Using PBE in VASP, we look for the strain along [001] under uniaxial stress that brings the density of Cr3SiO8 (Pmmm) to 4.58 g/cm³, within 0.01 g/cm³. What we have to work with is a fixed set of settings, namely 0, +0.8, +1.6 and +2.4 %.

We start at 0 %, which gives 4.66 g/cm³. What we have so far is too high. Physics helps here: stretching a crystal usually lowers its density. Following that, the next setting is +0.8 %, and it gives 4.63 g/cm³. The linear estimate from the last two runs is about +2.13 %. We take +2.4 %, as close as we can get, which gives 4.57 g/cm³. That result is within the tolerance, and the search ends.

If you want the whole sequence at a glance, every run so far is in the table below, in the order it was made.

| strain (%) | density (g/cm³) |
|---|---|
| 0 | 4.66 |
| 0.8 | 4.63 |
| 2.4 | 4.57 |